Task: find the pressure at which the change in volume per atom of V2MnO6 (C2/m) reaches -25.60 %, within 0.40 %. Calculations with PBE in GPAW 26.7.0 answer this. Runs are possible only at 4, 8, 12 and 16 GPa.

Starting at 16 GPa gives -26.30 %. The opening run at the end of the available range fell short of the target. With one side excluded, 12 GPa is tried next. It gives -24.51 %. Look at 12 GPa and 16 GPa. No other setting lies between them. The target of -25.60 % falls between their results. But both results miss the tolerance. So the search ends with 16 GPa as the closest, at -26.30 %. Drawing a straight line between the two results gives about 14.4 GPa.